Finding the biaxial strain in the (001) plane that gives SiGeO4 (I4_1md) the minimum direct gap we want

Our goal here is a minimum direct gap of 6.44 eV for SiGeO4 (I4_1md), within 0.04 eV. We vary the biaxial strain in the (001) plane and calculate each setting with r2SCAN0 in VASP. We don't relax the structures in these runs. That step uses r2SCAN, a different method, and happens first. We can only run calculations at -3, -1.5, 0, +1.5 and +3 %, so those are the settings we have to work with.

We begin with −1.5 %, which gives 6.78 eV. That is too high, and one run doesn't tell us which way to go, so we try −3 % next, which gives 7.02 eV. Fitting a straight line to the last two results, we land at roughly +0.6 %. The closest setting is 0 %, and there we get 6.56 eV. The value moves toward the target without reaching it. We step further to +1.5 % and get 6.37 eV. Between 0 % and +1.5 % there is no other setting, and the target of 6.44 eV lies between their results. Neither is within the tolerance, so we report the closer one, +1.5 %, with 6.37 eV. Linear interpolation puts the target at about +0.9 %.

This table collects the runs described above, in the order we did them.

| strain (%) | minimum direct gap (eV) |
|---|---|
| −1.5 | 6.78 |
| −3 | 7.02 |
| 0 | 6.56 |
| 1.5 | 6.37 |